## Finding the biaxial strain in the (001) plane at which Si4GeSnN8 (Pm) has the required mean nearest-neighbour distance

This section looks for the biaxial strain in the (001) plane at which the mean nearest-neighbour distance of Si4GeSnN8 (Pm) is 1.777 Å, within 0.001 Å. All runs use PBE in VASP. Calculations can be carried out only at the following settings: 0, +0.8, +1.6 and +2.4 %.

Starting at 0 %, the result is 1.772 Å. So far the result is too low, and stretching a crystal usually moves its atoms apart. This points to +0.8 % as the next setting, which yields 1.775 Å. Drawing a straight line through the last two results points to about +1.33 %. At +1.6 %, the nearest setting available, the result is 1.777 Å. That result lies within the tolerance, so the search stops here after three runs.